At which share of Cl replaced by Br does the volume per atom of Mg2PCl (P-6m2) come to 23.0 Å³, within 0.1 Å³? I used PBEsol calculations in VASP 6.6.1 to find out. Only the settings 0, 33.3, 66.7 and 100 % are open to calculation here.

I started at 66.7 %, which gives 23.6 Å³.

Since the result is too high and one run cannot show the direction, I ran a second calculation at 33.3 %. The result is 23.0 Å³. With this result the search is finished, after two runs in total.